This search covers 10 crystals that contain aluminium. The aim is a volume per atom of 10.193 Å³, within 0.700 Å³, calculated with SevenNet-l3i5 in SevenNet, one crystal after another.

Each candidate comes with a known mean atomic mass, as follows:

| candidate | mean atomic mass (u) |
|---|---|
| Sc3AlInN5 (I4mm) | 35 |
| La2AlFeO6 (Fm-3m) | 46 |
| AlGaIn2As4 (Pm) | 78 |
| AlAuO2 (R-3m) | 64 |
| Al2GaIn5P8 (Fmm2) | 59 |
| AlGaO3 (R32) | 29 |
| Al2GaSb3 (I-4m2) | 81 |
| AlNi4Si (P-6m2) | 48 |
| AlGa5PN5 (Cm) | 40 |
| Al2SnPbO6 (R32) | 48 |

The choice follows a trend from earlier results: in crystals that contain aluminium, the mean atomic mass and volume per atom mostly rise together, so a higher mean atomic mass points to a larger volume per atom.

First candidate: AlGaIn2As4. Its volume per atom comes out at 26.624 Å³. We need a lower value and turn to AlGa5PN5, with a lower mean atomic mass of 40 u. It returns 12.720 Å³. The linear estimate from the last two results points to a mean atomic mass near 33 u. The closest remaining candidate is Sc3AlInN5, at 35 u. Result: 11.332 Å³. A straight line through the last two results puts the target at a mean atomic mass of about 31 u. Of the candidates left, AlGaO3 comes nearest (29 u) and gives 9.384 Å³. The search ends with no match after four runs. Judging by the results and the guiding rule, the wanted mean atomic mass lies between 29 u and 35 u, but the untried candidates offer nothing there. The best result remains 9.384 Å³ for AlGaO3.